### Adjusting biaxial strain in the (0001) plane to reach a target mean nearest-neighbour distance for RbYS2 (R-3m)

This section describes a search for the biaxial strain in the (0001) plane at which the calculated mean nearest-neighbour distance of RbYS2 (R-3m) equals 2.8715 Å within 0.0020 Å. All runs used PBEsol as implemented in Quantum ESPRESSO 7.5. Runs are available at -0.8, 0, +0.8 and +1.6 % and at no other settings.

At 0 %, the calculated value is 2.8766 Å.

Given that stretching a crystal usually moves its atoms apart, and that the value found so far is too high, the search continues at −0.8 %. The result there is 2.8680 Å.

No available setting meets the tolerance. The target, 2.8715 Å, lies between the results for the neighbouring settings −0.8 % and 0 %, of which −0.8 % comes closer, at 2.8680 Å. Interpolating linearly between them places the target at approximately −0.47 %.